The aim here is to find the thickness of a film with (010) faces at which the net spin moment per atom of FeCoB2 (Amm2) reaches 0.45 μB, to within 0.01 μB. This was done with calculations using PBE in GPAW. In practice, runs were possible at the following settings and no others: 4.3, 5.7, 7.2 and 8.6 Å.

Starting at 4.3 Å gives a value of 0.54 μB. The first run used the setting at one end of the available range, and the value it gave was too high. This meant that only the settings on one side of it were left to try, so the next run used 7.2 Å, which gave 0.42 μB.

The target lies between the results at 4.3 Å and 7.2 Å, so the next run was at 5.7 Å, between the two. It gives 0.45 μB. The result is within the tolerance of the target, so the search finished after three runs.